The aim was to find, among 13 crystals of space group I-4m2, a crystal whose maximum zone-centre phonon frequency without LO shift equals 495 cm⁻¹ to within 30 cm⁻¹. Each candidate was calculated in turn using SevenNet-0 in SevenNet.

The bulk modulus of each candidate, as obtained in earlier calculations, appears in the table below.

```
candidate   bulk modulus (GPa)
ZrVIrSi2                 176.5
AlGa2PN2                 108.8
InAgAu2                  101.6
YTaSiGeO8                181.9
HfCoNiSi2                173.8
TaInSi2O8                214.9
Sc2GeTe4                  39.3
LuMnCoSi2                145.6
LuTaSiGeO8               192.4
LaMnCoSi2                102.3
NbSi2BiO8                183.4
Cd5TeSe2S2                43.5
InAu2Pd                  128.1
```

In previous work on crystals of space group I-4m2, crystals with a higher bulk modulus were found for the most part to have a higher maximum zone-centre phonon frequency without LO shift. This observation informed the order in which candidates were examined.

The initial candidate was LuTaSiGeO8, whose maximum zone-centre phonon frequency without LO shift came out at 885 cm⁻¹. With the result above the target, the search moved to InAu2Pd, whose bulk modulus is lower at 128.1 GPa, and obtained 119 cm⁻¹. A linear estimate based on the two latest results puts the target near a bulk modulus of 159.7 GPa. The nearest remaining candidate is LuMnCoSi2, with 145.6 GPa, which yielded 374 cm⁻¹. Linear estimation from the two most recent results points to a bulk modulus of about 153.9 GPa. Among the remaining crystals, HfCoNiSi2, with 173.8 GPa, is closest and gave 490 cm⁻¹. This crystal thus satisfies the target of 495 cm⁻¹ and concludes the search.